For Nb6WC2N5 (P3m1), the biaxial strain in the (0001) plane is adjusted until the calculated density lies within 0.01 g/cm³ of 9.10 g/cm³. All runs use PBEsol in VASP 6.6.1. The set of permitted settings is restricted to 0, +0.5, +1 and +1.5 %.

The first run, at 0 %, gives 9.25 g/cm³. It is known that stretching a crystal usually lowers its density. With the present value too high, the next run uses +0.5 % and gives 9.17 g/cm³. From the last two runs a linear estimate gives about +0.94 %, so the next run is at +1 %, the nearest setting to it. It returns 9.10 g/cm³. The deviation from 9.10 g/cm³ is within the tolerance. The search is complete after three runs.